Finding the thickness of a film with (010) faces that gives Al3GaSbAs3 (Cm) a chosen ionisation energy

For Al3GaSbAs3 (Cm), the ionisation energy should reach 5.018 eV, within 0.006 eV. The task is to find the thickness of a film with (010) faces at which this happens. Each run is a PBE+D3(BJ) calculation in SIESTA. A relaxation with LDA was done first. The calculations here use the resulting structures. The calculations can only be done at 4.1, 6.1, 8.1 and 10.2 Å.

The search begins at 4.1 Å. Here the result is 5.249 eV.

A value above the target at the end of the range leaves only one direction open. The run with 8.1 Å comes next and gives 4.999 eV.

The target lies between the results at 4.1 Å and 8.1 Å. So the next run is at 6.1 Å, between them. It gives 5.014 eV.

The result matches 5.018 eV within the tolerance. So the search stops after three runs.